**Determination of the pressure that yields a prescribed lattice parameter a in TiS2 (Fd-3m)**

A sequence of runs with PBE in GPAW is carried out to identify the pressure at which the lattice parameter a of TiS2 (Fd-3m) equals 9.59 Å within 0.02 Å. The settings considered here are restricted to 0, 2, 4, 6 and 8 GPa.

The first run, at 0 GPa, yields 9.82 Å. It is known that pressure usually shortens the lattice parameters. With the current value too high, the calculation was therefore repeated at 2 GPa, which yielded 9.69 Å. A linear estimate from the last two runs places the target near 3.5 GPa. The closest setting available is 4 GPa, and it yields 9.59 Å. The result is therefore sufficiently close to the target of 9.59 Å, and no further runs were needed.